# Finding the strain along [100] under uniaxial stress that gives SiC3 (Imm2) a target band gap

The target is a band gap of 0.646 eV for SiC3 (Imm2), within 0.030 eV. We calculate with PBE+D3(BJ) in CP2K 2026.2 to locate the strain along [100] under uniaxial stress that gives it. We take the crystal structures as relaxed with PBEsol and do not relax them again. Runs are available at 0, +1, +2 and +3 % and at no other setting.

A first calculation at 0 % gives 0.548 eV. The opening run at the edge of the range returns a value below the target. That leaves settings on one side only, and +2 % comes next, with a result of 0.865 eV. From the last two runs, a linear estimate puts the target at about +0.6 %. The run at +1 %, the nearest available setting, returns 0.713 eV. The search ends without a suitable setting. The target of 0.646 eV lies between the results for 0 % and +1 %, which are neighbours, but neither falls within the tolerance. The closest is +1 %, with 0.713 eV, and a straight line between the two results reaches the target at about +0.6 %.